### Finding the thickness of a film with (010) faces at which Zn2Cd2TeSe3 (Cm) reaches a target band gap

This workflow looks for the thickness of a film with (010) faces that brings the band gap of Zn2Cd2TeSe3 (Cm) to 1.699 eV, allowing a deviation of 0.050 eV, and answers the question with PBE+D3 calculations in CP2K. The structures used here were relaxed beforehand with PBEsol, a separate method from the one used for the properties. Calculations are limited to a fixed set of settings, namely 4.2, 6.3, 8.4 and 10.5 Å.

The search begins at 10.5 Å, where the calculation gives 1.480 eV.

With the starting setting at the edge of what is available and its result below the target, the search can only proceed in one direction. It moves to 8.4 Å, where the calculation returns 1.665 eV. Since the result falls inside the tolerance, the search is complete after two runs.